# Finding the pressure at which Ti2Al3Co (P4mm) reaches a given lattice parameter c

The aim was to find the pressure at which the lattice parameter c of Ti2Al3Co (P4mm) reached 10.120 Å, within 0.010 Å. Calculations with PBEsol in VASP were used to answer this. Only the settings 0, 2.5, 5 and 7.5 GPa were available for the runs.

The first run, at 0 GPa, gave 10.366 Å. Because pressure usually shortens the lattice parameters, a result that was too high indicated which side to search next. The workflow ran 5 GPa and obtained 10.197 Å.

From the last two runs, a linear estimate placed the target near 7.3 GPa. The nearest available setting, 7.5 GPa, gave 10.127 Å. This value was accepted as within the tolerance, which ended the search.